Selecting by density from a set of crystals that contain aluminium

The task is to find, among 10 crystals that contain aluminium, one whose density is 4.7 g/cm³ to within 0.2 g/cm³. Each candidate is calculated in turn with PBEsol in GPAW.

The table below lists the candidates with their mean atomic mass, which is already known.

```json
[
  {"candidate": "Al5BiP4 (I-4)", "mean atomic mass (u)": 46.8},
  {"candidate": "Sc2AlBi3 (P-6m2)", "mean atomic mass (u)": 124.0},
  {"candidate": "ZrHfAlFe (F-43m)", "mean atomic mass (u)": 88.1},
  {"candidate": "Al2GaAu3Te6 (Cm)", "mean atomic mass (u)": 123.3},
  {"candidate": "AlFeCoNi (I4/mmm)", "mean atomic mass (u)": 50.1},
  {"candidate": "Al3In3Sb2As2P2 (Cm)", "mean atomic mass (u)": 73.4},
  {"candidate": "La2Al3Ga3Pt4 (P6/mmm)", "mean atomic mass (u)": 112.4},
  {"candidate": "AlGaIn4Sb4As2 (Cm)", "mean atomic mass (u)": 99.4},
  {"candidate": "Al2In2SbAsP2 (Pm)", "mean atomic mass (u)": 67.8},
  {"candidate": "AlGa6As5P2 (Cm)", "mean atomic mass (u)": 63.0}
]
```

We can be guided by a trend seen before in crystals that contain aluminium: those with a higher mean atomic mass mostly have a higher density.

Our first choice is La2Al3Ga3Pt4, which gives 10.2 g/cm³.

The result is above the target. The next candidate should have a lower mean atomic mass, so we take Al5BiP4 (46.8 u) and obtain 3.5 g/cm³.

The linear estimate from the last two results is a mean atomic mass of about 58.5 u. We take AlGa6As5P2, whose mean atomic mass of 63.0 u is nearest, and obtain 4.7 g/cm³.

This crystal meets the requirement, and we stop here after three runs.